Progress on finding the biaxial strain in the (0001) plane that gives ScAlO3 (R3c) the wanted in-plane stress

Using rigid-ion Morse in LAMMPS 22 Jul 2025, we searched for the biaxial strain in the (0001) plane that brings the in-plane stress of ScAlO3 (R3c) to 3.85 GPa, with a tolerance of 0.80 GPa. The calculations could only be carried out at -1.6, -0.8, +0.8 and +1.6 %, so the answer has to be read from these settings.

We began at +1.6 % and obtained 7.36 GPa. Since more stretching needs more tensile stress, and the value found so far was too high, the search shifted to -0.8 %, where the result was -3.99 GPa. From a linear estimate based on the last two runs we expected the target at about +0.86 %, so we ran at +0.8 %, the closest setting available, and obtained 3.76 GPa. Since this is within the tolerance, the search was complete.